Question: at which biaxial strain in the (001) plane does the density of AlP (zinc blende) reach 2.398 g/cm³, within 0.005 g/cm³? Answered by calculations with r2SCAN in VASP 6.6.1. Available settings for the runs: -2, -1, 0, +1 and +2 %. No other values can be run.

First run at 0 %: 2.349 g/cm³.

The value is too low. Stretching a crystal usually lowers its density, so the search moves to −2 %, which gives 2.400 g/cm³.

That meets the target 2.398 g/cm³ within tolerance. Search stopped after two runs.

Interpolation between runs puts exactly 2.398 g/cm³ at about −1.92 %.